To find a crystal with a formation energy of -1.5750 eV/atom (within 0.1000 eV/atom) among 12 crystals of space group P2, I ran PBE calculations in CP2K 2026.2, one candidate after another. Earlier calculations already give us the mean nearest-neighbour distance for every candidate, listed here:

| candidate | mean nearest-neighbour distance (Å) |
|---|---|
| GeSn | 2.835 |
| HfSn3O8 | 2.062 |
| ZrTiSi2Ge2 | 2.630 |
| TiSn3O8 | 2.011 |
| ZrTaSi2Ge2 | 2.655 |
| WSn3O8 | 1.998 |
| Ta2SiGe2PbC2 | 2.167 |
| TiSiCO6 | 1.517 |
| Ti2Al5Pt | 2.746 |
| TaAl2SbO8 | 1.920 |
| ZrHfTiGeO8 | 1.950 |
| HfTi3Si6Ge2 | 2.599 |

For crystals of space group P2, previous results suggest that where the mean nearest-neighbour distance is larger, the formation energy is mostly higher too. I let that guide the search.

TaAl2SbO8 was calculated first and gave a formation energy of -2.3872 eV/atom. That is too low, so the next candidate had a larger mean nearest-neighbour distance: Ta2SiGe2PbC2, at 2.167 Å. It gave 0.4217 eV/atom. Drawing a straight line through the two latest results gives about 1.991 Å for the mean nearest-neighbour distance. WSn3O8, at 1.998 Å, is the nearest of the remaining crystals, and its result was -1.6004 eV/atom. So this is the crystal in question, and the search ended after three runs.